We look for the biaxial strain in the (0001) plane at which the volume per atom of CuHClF (R3m) reaches 17.717 Å³ within 0.050 Å³, and answer this with PBE+D3(BJ) calculations in GPAW 26.7.0. Calculations are possible at -1, 0, +1 and +2 % and at no intermediate or further settings.

We start at 0 % and obtain 17.337 Å³. The value so far is too low. Since stretching a crystal usually gives it more volume, the next run moves to +1 %, which gives 17.605 Å³. The result approaches the target but does not reach it. A run further on, at +2 %, gives 17.868 Å³. Since +1 % and +2 % are adjacent settings whose results lie on either side of 17.717 Å³, and neither lies within the tolerance, the search stops here. It reports +1 % as the closest, with 17.605 Å³, and estimates from a straight line that the target corresponds to about +1.4 %.